### Searching crystals of three elements for a given band gap

Among 10 crystals of three elements, we seek a band gap of 3.0 eV, within 0.2 eV. Each trial is one r2SCAN calculation in the unnamed code. The mean atomic mass of each candidate is already known:

```
candidate          mean atomic mass (u)
Sr3Sn2O7 (Cmcm)                   51.02
La2In8Rh (P4/mmm)                118.12
HfSnO4 (P-4m2)                    60.20
H7NF4 (R3c)                        8.09
Na2WO4 (spinel)                   41.97
EuMg2Sb2 (P-3m1)                  88.82
Al4SbP3 (P-4m2)                   40.33
Na2BrF (R-3m)                     36.22
K2TeBr6 (Fm-3m)                   76.14
B4As3N (Pmm2)                     35.25
```

Use the trend found earlier for crystals of three elements: a higher mean atomic mass mostly means a smaller band gap.

Candidate 1 is La2In8Rh, which gives 0.0 eV. The result is below the target, so we move to a lower mean atomic mass and take EuMg2Sb2, at 88.82 u. Result: 0.1 eV. Since the value is too low, Sr3Sn2O7 follows, its mean atomic mass being lower at 51.02 u. It yields 3.1 eV. This is the crystal sought, found after three runs.